### Finding a crystal with a chosen effective electron mass among crystals that contain aluminium

The task is to pick, from 13 crystals that contain aluminium, a crystal whose effective electron mass is 0.534 mₑ, give or take 0.020 mₑ. Each candidate is calculated in turn with LDA, using Quantum ESPRESSO. The following table gives one value per candidate: its band gap, as found in earlier calculations.

```
candidate,band gap (eV)
La2ScAlO6 (P4/mmm),2.9
Sc2AlInN4 (Pmm2),1.1
ScAlGaN3 (P3m1),1.3
YAlN2 (P3m1),1.9
Al4Sb3As (P-43m),0.8
Al2InP3 (I-4m2),1.4
AlInHgSe4 (I-4),0.8
Al4GaInN6 (P3m1),1.6
GaAlN2 (R-3m),2.3
ScAl2GaN4 (P3m1),2.9
Al5SbAs3P (R3m),0.3
YAlO3 (cubic perovskite),2.8
AlIn2As2P (Cm),0.6
```

Among crystals that contain aluminium, a larger band gap mostly goes together with a larger effective electron mass, as earlier results show. This gives us a useful hint for choosing the next candidate.

We start with YAlN2, whose effective electron mass comes out as 0.261 mₑ.

Since the value is too low, a crystal with a larger band gap is chosen next. This is La2ScAlO6, with 2.9 eV, and it gives 0.545 mₑ.

This lies close enough to 0.534 mₑ, so the search ends with this crystal after two runs.